The task is to find the share of N replaced by As for which the lattice parameter c of AlN (wurtzite) equals 6.5936 Å, allowing 0.0800 Å. Runs are done with PBEsol in VASP. The available settings are 0, 16.7, 66.7, 83.3 and 100 %. No runs are possible between or beyond them.

Run 1, at 0 %, gives 4.9837 Å.

A value below the target at the end of the range leaves only one direction open. The run with 16.7 % comes next and gives 5.2017 Å.

Not there yet, though the trend is right. The run at 66.7 % gives 5.9435 Å.

The change was in the right direction but too small. Continued to 83.3 %, which gives 6.2872 Å.

Drawing a straight line through the last two points puts the target near 98 %. The closest setting on offer is 100 %. Result: 6.5892 Å.

That meets the target of 6.5936 Å within tolerance. No further runs needed.